Using PBE in CP2K, we determine the strain along [001] under uniaxial stress at which YAlO3 (Imma) attains a minimum direct gap of 4.447 eV, to within 0.009 eV. We compute this quantity only at -0.75, 0, +0.75 and +1.5 %.

The search begins at +1.5 %, which yields 4.270 eV. Because the first run sits at an extreme setting and its value falls short of the target, every remaining candidate lies on one side. The next run uses 0 % and yields 4.395 eV.

From a linear estimate, the target lies at about -0.62 %. The nearest setting we can use is -0.75 %, and it yields 4.452 eV. This run satisfies the tolerance and completes the search.